**Screening of films with (001) faces that contain oxygen for a given ionisation energy**

Among 12 films with (001) faces that contain oxygen, a crystal with an ionisation energy of 7.99 eV, within 0.10 eV, is sought. Candidates are calculated one after another with HSEsol, using VASP. Prior to these calculations, the structures had been relaxed with PBEsol. The following table gives, for each candidate, the band gap taken from earlier calculations.

| candidate | crystal structure | film | band gap (eV) |
|---|---|---|---|
| ZnO(001) | rock salt | 8.5 Å | 2.4 |
| MgHfTiO5(001) | C2/m | 10.1 Å | 3.3 |
| TaAlTeO3(001) | – | 10 Å, Te at the surface | 0.6 |
| TaInO4(001) | P2/c | 5.2 Å | 4.4 |
| AlGaCu2O4(001) | Pnnm | 5.8 Å | 2.6 |
| SnO2(001) | rutile | 8.0 Å | 2.1 |
| TaAlSeO3(001) | – | 10 Å, Se at the surface | 1.9 |
| TaAlO4(001) | – | 10 Å, O at the surface | 4.5 |
| HfGeO4(001) | P2/c | 4.9 Å | 4.3 |
| Sr2TiO4(001) | I4/mmm | 12.5 Å | 3.5 |
| HfO2(001) | P2_1/c | 10.3 Å | 5.3 |
| BeO(001) | P4_2/mnm | 12.1 Å | 7.0 |

Earlier results show a trend for films with (001) faces that contain oxygen: those with a larger band gap mostly have a higher ionisation energy. Candidates are chosen with this in mind. The search starts with TaAlSeO3(001), for which the calculation gives 6.59 eV. Because the result lies below the target, the choice falls on a crystal with a larger band gap, namely Sr2TiO4(001) (3.5 eV). The calculated value is 5.13 eV. Contrary to the rule of thumb, the calculation for Sr2TiO4(001) moved the result away from the target. The band gap is thus not all that matters, and further candidates are examined. As the value is too low, a candidate with a larger band gap is selected, namely BeO(001), with 7.0 eV. Its result is 8.30 eV. As the value is too high, a candidate with a smaller band gap is selected, namely HfO2(001), with 5.3 eV. Its result is 8.26 eV. To bring the result down, a candidate with a smaller band gap is needed. The next calculation is for TaAlO4(001), with a band gap of 4.5 eV, and gives 8.01 eV. The crystal thus meets the target of 7.99 eV, and the search concludes.